**Screening of crystals of space group P6_3/mmc that contain carbon for a target volume per atom**

Calculations with PET-OMAD-S in UPET are made, candidate by candidate, to find which of 13 crystals of space group P6_3/mmc that contain carbon reaches a volume per atom of 11.97 Å³ within 0.20 Å³. Each candidate is listed below with its known mean atomic mass.

```
candidate  mean atomic mass (u)
ZrTi2C                     49.7
Hf4AlC3                    97.1
Nb2GaC                     66.9
Zr3Al3C5                   37.7
Hf2TlC                    143.3
LiAlC                      15.3
TiAl3C3                    23.5
V2PC                       36.2
Hf3Al3C5                   61.5
Ti2SnC                     56.6
Ta2Al3C4                   54.5
TaC                        96.5
Nb2SbC                     79.9
```

Among crystals of space group P6_3/mmc that contain carbon, a higher mean atomic mass has mostly gone with a larger volume per atom in earlier results. The choice of candidate is guided by this. The first candidate is ZrTi2C, with a calculated volume per atom of 15.22 Å³. With the result too high, LiAlC is calculated next, as its mean atomic mass of 15.3 u is lower. The value obtained is 11.80 Å³. This result is close enough to 11.97 Å³, and the crystal is taken as the one sought. In total, two runs were made.